Aim: find the shear strain between [100] and [010] at which Co3NiGe2 (Pm) has a mean nearest-neighbour distance of 2.372 Å, within 0.001 Å, using MACE-MPA-0 in MACE. We can run at 0, +1.5, +3 and +4.5 % only.

Starting at 0 % gives 2.376 Å. Because the first run already sits at the end of the available range and its result is too high, the search continues on the one remaining side with +3 %, which yields 2.367 Å. A straight line through the two latest runs hits the target at about +1.3 %. At +1.5 %, the nearest available setting, the result is 2.372 Å. This is within tolerance of the target, so the search ends.